### Which of the point defects in crystals that contain strontium has the desired gap between filled and empty levels?

The task is to find, among 9 point defects in crystals that contain strontium, a crystal with a gap between filled and empty levels of 2.17 eV, give or take 0.20 eV. Calculations with HISS, carried out in the unnamed plane-wave code, are made for one candidate after another.

The distance to the site's neighbours of every candidate is already known from earlier calculations, as the following table shows.

\begin{tabular}{lrrr}
\hline
candidate & crystal structure & defect & mean distance to neighbours (Å) \\
\hline
SrAgBiSe3 & P2\_1/m & Sn-doped, cell of 24 atoms & 2.883 \\
SrWO4 & I4\_1/a & K-doped, cell of 24 atoms & 2.714 \\
SrSnO3 & Imma & 4.17\% S & 2.348 \\
SrTa2O6 & P4/mmm & Nb-doped, cell of 36 atoms & 1.973 \\
Sr2TiO4 & I4/mmm & 5\% Se & 2.564 \\
Sr3V2O8 & R-3m & S-doped, cell of 52 atoms & 2.136 \\
SrZrO3 & Pnma & 8.33\% P & 2.543 \\
SrO2 & Cmcm & 25\% Ba & 2.642 \\
SrZrTeO6 & P312 & Ti-doped, cell of 54 atoms & 1.963 \\
\hline
\end{tabular}

Earlier results for point defects in crystals that contain strontium show that those with a larger distance to the site's neighbours mostly have a smaller gap between filled and empty levels. This trend guides the choice of which candidate to try next.

For the first candidate, Nb-doped SrTa2O6, the gap between filled and empty levels is found to be 4.29 eV.

That result is too high, so a crystal with a larger distance to the site's neighbours comes next: SrSnO3 with 4.17% S, whose distance to the site's neighbours is 2.348 Å. It gives 4.03 eV.

Since the value lies above the target, we turn to a crystal with a larger distance to the site's neighbours, namely K-doped SrWO4 with 2.714 Å, and obtain 0.56 eV.

A straight line through the last two results puts the target at a distance to the site's neighbours of about 2.544 Å. Of the candidates left, SrZrO3 with 8.33% P comes nearest, at 2.543 Å, and it gives 1.96 eV.

At this point the search comes to an end without finding the crystal it was after. Both the guiding rule and the earlier results indicate a distance to the site's neighbours between 2.348 Å and 2.543 Å, but among the candidates not yet tried there is none whose distance to the site's neighbours lies between these bounds. The closest of the computed values was that of SrZrO3 with 8.33% P, namely 1.96 eV.